## Formation energy across crystals that contain niobium and choice of a crystal with the wanted value

The aim is to identify, among 11 crystals that contain niobium, one with a formation energy of −0.926 eV/atom (within 0.100 eV/atom), calculating candidates one after another with PBEsol in VASP. Earlier calculations provide the mean nearest-neighbour distance of each candidate, as given in the table below.

```
candidate              mean nearest-neighbour distance (Å)
Sr3Nb2O8 (R-3m)                                      1.982
Ta2NbTl3B2O12 (Amm2)                                 1.850
NbZn3 (Cu3Au type)                                   2.742
Nb2Si2CN (P4mm)                                      2.054
Sr2NbRuO6 (I4/m)                                     2.111
LiNbSO2 (Cc)                                         2.000
Ba2LaNbO6 (C2/m)                                     2.168
NbInPt (half-Heusler)                                2.683
Li2TaNbS6 (P4/m)                                     2.466
ZrTa2NbN4 (P2/m)                                     2.191
NbPt2Te6 (C2/m)                                      2.709
```

Among crystals that contain niobium, a larger mean nearest-neighbour distance has mostly gone with a higher formation energy in earlier results, and the choice of candidates follows this trend.

To begin, NbPt2Te6 is taken, giving a formation energy of −0.302 eV/atom.

Too high. A crystal with a smaller mean nearest-neighbour distance is chosen, Li2TaNbS6 (2.466 Å), and gives −0.911 eV/atom.

This matches −0.926 eV/atom within the tolerance, and the search ends with this crystal.